At what biaxial strain in the (001) plane does the volume per atom of SrNb2O6 (P4/mmm) come to 14.48 Å³, within 0.02 Å³? To find out, we ran PET-OMat-S calculations in UPET 0.3.1 at several settings. The calculations can only be carried out at 0, +0.75, +1.5 and +2.25 %, so the answer has to come from among these settings.

At 0 %, the first calculation yields 14.32 Å³. Our current value is too low. Physics points the way here: stretching a crystal usually gives it more volume. Following that, we moved to +1.5 % and obtained 14.65 Å³. Fitting a straight line through the two most recent results gives about +0.73 %, and the nearest setting, +0.75 %, yields 14.48 Å³. That is close enough to the target of 14.48 Å³, and no further runs are needed.